This example searches 12 zinc-doped crystals for a substitution energy of 2.910 eV, within 0.100 eV. Using VASP with PBE, we calculate the candidates one by one. For each candidate, the distance to the site's neighbours is known from earlier calculations:

| candidate | crystal structure | defect | mean distance to neighbours (Å) |
|---|---|---|---|
| CuAu2 | P-3m1 | Zn-doped, cell of 27 atoms | 2.82 |
| AlCuTe2 | I-42d | Zn-doped, cell of 32 atoms | 2.67 |
| Al5InN6 | P31m | Zn-doped, cell of 36 atoms | 2.06 |
| GaAlAs2 | P4/mmm | Zn-doped, cell of 32 atoms | 2.72 |
| GaAlN2 | R3m | Zn-doped, cell of 28 atoms | 2.02 |
| AlCu | R-3m | Zn-doped, cell of 32 atoms | 2.70 |
| NbAl2Ni | I-4m2 | Zn-doped, cell of 36 atoms | 2.74 |
| LuInCu2 | Heusler | Zn-doped, cell of 32 atoms | 2.74 |
| Al6Re | Cmcm | Zn-doped, cell of 28 atoms | 2.81 |
| Ni3Pd3Si2Ge | P-6 | Zn-doped, cell of 27 atoms | 2.56 |
| Na3CuO2 | R-3c | Zn-doped, cell of 24 atoms | 1.83 |
| GaInO3 | R-3 | Zn-doped, cell of 40 atoms | 2.11 |

Since earlier results for zinc-doped crystals show that a larger distance to the site's neighbours mostly goes with a lower substitution energy, we can use the distance to the site's neighbours to guide the choice.

The search starts with Zn-doped NbAl2Ni, which gives 0.635 eV. As the value falls short of the target, a crystal with a smaller distance to the site's neighbours is chosen next. This is Zn-doped GaInO3, at 2.11 Å, and the result is 2.887 eV. Since the result lies within the tolerance of the target, this is the crystal we were searching for.